The task is to find which of 8 crystals of three elements has an effective hole mass of 0.464 mₑ, within 0.040 mₑ. The effective hole mass is calculated for one candidate at a time with PBE in CP2K 2026.2. For each candidate, the band gap is available from earlier work and is summarised here.

```
candidate	band gap (eV)
CsLuS2 (R-3m)	2.3
BiHS (P4/nmm)	0.3
ScGaN2 (Cm)	2.5
K2AgBi (Cmcm)	0.7
Ba3CaCl8 (Pm-3m)	4.7
PbZrO3 (I4/m)	2.4
AlGa3P4 (P-43m)	1.6
ZrCoAs (half-Heusler)	1.2
```

Among crystals of three elements, a larger band gap has in earlier results mostly gone with a larger effective hole mass, and the selection is made accordingly.

For PbZrO3, the first candidate, the calculation gave 1.198 mₑ.

The value lies above the target. The next calculation was for K2AgBi, which has a smaller band gap (0.7 eV), and the result was 1.258 mₑ.

For K2AgBi, the result moved in the wrong direction. This shows that the band gap is not all that matters. The search continues with the remaining candidates. As the value is too high, the search moved to a smaller band gap, choosing BiHS (0.3 eV). The calculation gave 0.467 mₑ.

The target is reached with BiHS, at 0.467 mₑ, after three runs.